Finding the volume per atom that gives BaRe (CsCl type) the wanted pressure

For BaRe (CsCl type), we search for the volume per atom that gives a pressure of -0.9 GPa, within 0.4 GPa. Each run uses PBEsol in the unnamed plane-wave code. Only 22.681, 23.154, 23.627, 24.099, 24.571, 26.798 and 29.776 Å³ are available as settings for the runs.

Our first run uses 23.154 Å³ and returns 1.4 GPa.

With the value too high, we turn to 24.099 Å³, because a smaller volume means a higher pressure. This run gives -1.1 GPa.

That is within the tolerance, so no further runs are needed.

To hit -0.9 GPa exactly, interpolation between the runs points to about 24.023 Å³.